Setting the pressure to obtain a target minimum direct gap for ZnCd2Te3 (I-4m2)

Our question concerns ZnCd2Te3 (I-4m2): what pressure brings its minimum direct gap to 0.991 eV, give or take 0.010 eV? To find out, we run PBE calculations in Quantum ESPRESSO 7.5. Before these calculations, all structures were relaxed with a different method, PBEsol. The set of possible settings is fixed: runs can be made at 0, 1, 2, 3 and 4 GPa, but not at any other value.

The first calculation, at 0 GPa, yields 0.854 eV. Run one took an extreme setting and fell short. Settings on one side are all that is left. Trying 2 GPa gives 0.994 eV. That is close enough to the target of 0.991 eV, and the search stops after two runs. An interpolation between the runs places the exact value of 0.991 eV at about 1.96 GPa.